To find the strain along [1-100] under uniaxial stress that gives VWMo2S8 (P-6m2) a volume per atom of 17.13 Å³ (within 0.02 Å³), we ran a series of PBE+D3(BJ) calculations in VASP 6.6.1. Keep in mind that the calculations are available at -1.6, -0.8, 0, +0.8 and +1.6 % and at no other settings.

Starting at -0.8 %, we obtain 17.01 Å³. At this point the result is too low. It is known that stretching a crystal usually gives it more volume. Following that, the next run uses 0 %, and the value there is 17.10 Å³.

Since the last step moved toward the target without reaching it, we go further, to +0.8 %, and obtain 17.18 Å³. The search ends without a match. Settings 0 % and +0.8 % are adjacent and bracket the target of 17.13 Å³, yet both miss the tolerance. Of the two, 0 % comes closest with 17.10 Å³. Interpolating linearly between them puts the target at roughly +0.30 %.